# Finding a crystal with a given band gap among crystals that contain zinc

Exercise: which of 16 crystals that contain zinc has a band gap of 0.7 eV, within 0.1 eV? The band gap is calculated with r2SCAN in VASP, one candidate at a time. From earlier calculations, each candidate has a known mean nearest-neighbour distance. The table gives them.

```
candidate,mean nearest-neighbour distance (Å)
ZnNiAg2 (P4/mmm),2.7381
CaZn2N2 (P-3m1),2.1698
MgZnAu6 (P4/mmm),2.8662
ZnNi2Ge (Heusler),2.4856
Mg5ZnO6 (P-6m2),2.0076
ZnAg2SnS4 (Ama2),2.3981
ZnHgPbSe3 (P3m1),2.6292
ZnO (R3m),1.9758
Zn3Hg3Te5O (P3m1),2.5788
Mg2ZnCdSeS3 (Cm),2.4195
ZnGeN2 (R-3m),2.0777
ZnNi2C (Heusler),2.3424
Ba2Ca2Zn3HgO8 (P4/mmm),2.1459
Mg2ZnCd3Te2Se4 (Cm),2.5903
ZnSiO3 (Amm2),1.6988
Mg5ZnO6 (P4/mmm),2.0949
```

To choose, we look at earlier results for crystals that contain zinc. There, a smaller band gap mostly goes with a larger mean nearest-neighbour distance.

1. The first candidate is Mg2ZnCd3Te2Se4. Its band gap comes out as 1.3 eV.
2. The value is above the target. The next candidate should have a larger mean nearest-neighbour distance. We take ZnHgPbSe3, whose mean nearest-neighbour distance is 2.6292 Å. The result is 0.9 eV.
3. Too high. We move to a larger mean nearest-neighbour distance and choose ZnNiAg2 (2.7381 Å). This gives 0.0 eV.

After three runs, the search ends without a match for 0.7 eV. The mean nearest-neighbour distance we need lies between 2.6292 Å and 2.7381 Å. This follows from the results and the rule that guided the search. No untried candidate lies in that window. The closest value we found was 0.9 eV, for ZnHgPbSe3.